We seek the pressure at which Te (P3_121) attains a Young's modulus of 40 GPa, within 1 GPa, using r2SCAN calculations in VASP. Calculations are, however, available only at 0, 0.5, 1, 1.5 and 2 GPa, so the answer must be drawn from these settings alone.

The calculation at 0 GPa returns 28 GPa. At the extreme setting tried first, the value came out too low. This leaves only the settings on one side of it, and of these 0.5 GPa is the next to be tried, yielding 34 GPa. A straight line through the last two runs reaches the target at about 1.00 GPa. The nearest available setting is 1 GPa, which gives 40 GPa. This falls within the tolerance, and the search concludes after three runs.